Determination of the pressure at which ZnCd2Te3 (I-4m2) attains a prescribed band gap

The question addressed here is which pressure yields a band gap of 0.98 eV for ZnCd2Te3 (I-4m2), within 0.01 eV. It is answered by PBEsol calculations in GPAW. Runs can be carried out at 0, 1, 2, 3 and 4 GPa and at no other settings.

The first calculation, at 0 GPa, gives 0.78 eV.

With the first run placed at the extreme setting and its value too low, all remaining candidates lay on one side. Of these, 2 GPa was calculated next and yielded 0.92 eV.

A straight line through the last two results reaches the target at about 2.9 GPa. The nearest available setting, 3 GPa, gives 0.98 eV.

Since the deviation from 0.98 eV is within the tolerance, this setting was accepted and the search was terminated after three runs.

A complete list of the runs, arranged in the sequence in which they were carried out, is given in the table below.

| pressure (GPa) | band gap (eV) |
|---|---|
| 0 | 0.78 |
| 2 | 0.92 |
| 3 | 0.98 |